### Finding the share of Se replaced by P that gives SiSeS (P1) a chosen gap between filled and empty levels

The question here is at which share of Se replaced by P the gap between filled and empty levels of SiSeS (P1) reaches 1.713 eV, to within 0.400 eV. We answer it with PBEsol calculations in VASP 6.6.1. Any answer must be taken from the settings that can actually be run, which are 0, 8.33, 12.5 and 25 %.

Starting at 25 %, the result is 0.304 eV.

The first setting tried sits at the edge of the range, and the result was too low. Only settings on one side are left to try. 8.33 % comes next and yields 0.482 eV.

The direction was right but the step too short. A run further on, at 0 %, gives 2.505 eV.

Between the neighbouring settings 0 % and 8.33 % the result crosses 1.713 eV, but neither run is within the tolerance, so no available setting will do. The closest result is 2.505 eV, from 0 %. A linear estimate places the target at about 3.3 %.